Search for a target bulk modulus among crystals that contain titanium

To find which of 11 crystals that contain titanium had a bulk modulus of 79.81 GPa (tolerance 8.00 GPa), I calculated the bulk modulus candidate by candidate using SevenNet 0.13.0 with SevenNet-l3i5.

Earlier calculations had given the volume per atom for every candidate, listed below.

| candidate | structure | volume per atom (Å³) |
|---|---|---|
| TiV4CN4 | P3m1 | 8.95 |
| HfTiInCuO6 | R3 | 12.18 |
| ZrTiSi2 | Pmc2_1 | 16.55 |
| Sr3Ti2NbO9 | P4/mmm | 12.78 |
| TiSiO4 | F-43m | 20.99 |
| TiMo3CN3 | P3m1 | 10.25 |
| TiTaO4 | Pmn2_1 | 11.55 |
| TiWC | P3m1 | 12.63 |
| TiC2O6 | C2 | 10.21 |
| YTiO3 | R3c | 12.22 |
| LaTiGe2 | Cmcm | 22.08 |

Among crystals that contain titanium, earlier results showed volume per atom and bulk modulus mostly moving in opposite directions: a larger volume per atom usually meant a lower bulk modulus. This guided the choice. I started with YTiO3, which gave 141.18 GPa. Since the value was too high, I went for ZrTiSi2, with a larger volume per atom of 16.55 Å³. It came out at 142.89 GPa. The step to ZrTiSi2 led away from the target, against expectation, so the volume per atom did not tell the whole story. The search continued. Since the value was too high, I went for TiSiO4, with a larger volume per atom of 20.99 Å³. It came out at 105.06 GPa. Too high, so I moved to a larger volume per atom and tried LaTiGe2, whose volume per atom is 22.08 Å³. The result was 81.30 GPa. That matched the target of 79.81 GPa within the tolerance, which made this crystal the answer.